For NaCl (rock salt), the pressure is varied until the transverse speed of sound equals 2.638 km/s within 0.010 km/s. Each run is a PET-OMAD-S calculation in UPET. Calculations can be carried out for 0, 2, 4 and 6 GPa only, and at no other setting.

At 6 GPa, the first result is 2.930 km/s. First run at an extreme setting: value too high. Remaining settings are all on one side. Next run: 2 GPa, result 2.786 km/s. The last step went in the right direction but not far enough. The next run is at 0 GPa, further on. It gives 2.642 km/s. This satisfies the tolerance, so no further runs are needed. Total: three runs.